# Finding the share of S replaced by Te that gives GaCuS2 (I-42d) a target maximum zone-centre vibration frequency

Target: a maximum zone-centre vibration frequency of 314 cm⁻¹ for GaCuS2 (I-42d), give or take 6 cm⁻¹. The setting to find is the share of S replaced by Te. Calculations are done with PET-MAD-S 1.6 in UPET 0.3.1. The available settings are 0, 25, 50, 75 and 100 %. There are no runs at any other setting.

The first calculation, at 75 %, yields 291 cm⁻¹.

Too low, and one run alone gives no direction. At 100 % the result is 201 cm⁻¹.

That step went the wrong way, so next is 50 %, on the other side. It gives 312 cm⁻¹.

That meets the target of 314 cm⁻¹ within the tolerance, which ends the search.

Written out in one place, the runs above in the order they were made:

```
share replaced (%)  max. vibration at Γ (cm⁻¹)
75                                         291
100                                        201
50                                         312
```